Here the aim was a maximum zone-centre phonon frequency without LO shift of 375.32 cm⁻¹, within 20.00 cm⁻¹, among 14 crystals of three elements. Each candidate was calculated in turn at the SevenNet-l3i5 level in SevenNet.

Earlier calculations provide the mean nearest-neighbour distance for every candidate, as given below.

| candidate | structure | mean nearest-neighbour distance (Å) |
|---|---|---|
| Zr3SiC4 | P-43m | 2.0657 |
| In2SbP | R3m | 2.6659 |
| Sc6GaTe2 | P-62m | 2.9085 |
| CdSnO3 | Cm | 2.1103 |
| InNi3Sn2 | P6/mmm | 2.6340 |
| Hg3AsP | P-6m2 | 2.6280 |
| Ti3AlO6 | R3 | 1.9526 |
| Ga2Pt3Sn2 | Cm | 2.6272 |
| ZrSi2Ge3 | I-4m2 | 2.4427 |
| ZrCr2N3 | Immm | 2.0726 |
| Co2NiSn | P4/mmm | 2.6267 |
| Si6SnPb | P-42m | 2.4819 |
| Ca2In2O5 | Ima2 | 2.1477 |
| Zn5HgTe6 | P3m1 | 2.6938 |

Guided by earlier results for crystals of three elements, candidates were chosen on the basis that a larger mean nearest-neighbour distance mostly goes with a lower maximum zone-centre phonon frequency without LO shift among them.

1. The first candidate, Co2NiSn, gives a maximum zone-centre phonon frequency without LO shift of 247.08 cm⁻¹.
2. The result falls short of the target. Moving to a smaller mean nearest-neighbour distance, we calculated ZrSi2Ge3 (2.4427 Å) and obtained 368.76 cm⁻¹.

Since its value matches the target of 375.32 cm⁻¹ within the tolerance, this crystal is the one that was looked for.